Goal: the biaxial strain in the (001) plane at which the volume per atom of BaTiO3 (cubic perovskite) reaches 13.260 Å³, within 0.030 Å³. Calculations with PET-OMat-S in UPET answer this. Runs are possible only at -1.6, -0.8, 0, +0.8 and +1.6 %.

Starting at 0 % gives 13.124 Å³. The value so far is too low. Since stretching a crystal usually gives it more volume, the next run used +1.6 %, which gave 13.395 Å³.

A straight line through the last two results meets the target at about +0.80 %, so we run at the nearest available setting, +0.8 %, and get 13.258 Å³. This is within tolerance of the target, so the search ends.